## Locating a crystal of specified minimum direct gap among crystals of space group Pc

The task is to find, among 11 crystals of space group Pc, one with a minimum direct gap of 0.68 eV to within 0.10 eV. Candidates are calculated one by one with PBE in VASP 6.6.1.

The following table gives the known mean atomic mass of every candidate.

\begin{tabular}{lr}
\hline
candidate & mean atomic mass (u) \\
\hline
Mg2SiSnN4 & 31.4 \\
Ga3AlN4 & 36.5 \\
MgZnSi2N4 & 25.2 \\
ZrSnS4 & 56.4 \\
HfCd2SiN4 & 60.9 \\
Na2ZnSiO4 & 25.4 \\
ZrTiO4 & 33.8 \\
Mg2GeSnN4 & 37.0 \\
TaAsP4O10 & 33.7 \\
Zn2SiSnN4 & 41.7 \\
Fe2SbAsS2 & 62.1 \\
\hline
\end{tabular}

Within crystals of space group Pc, earlier work shows that a smaller minimum direct gap is mostly found together with a higher mean atomic mass, and candidates are chosen accordingly.

The first candidate is HfCd2SiN4, with a minimum direct gap of 1.71 eV.

The result exceeds the target. The next candidate is therefore Fe2SbAsS2, whose mean atomic mass is higher at 62.1 u, and it yields 0.73 eV.

With the target of 0.68 eV met within the tolerance, the search ends here, after two runs, with this crystal.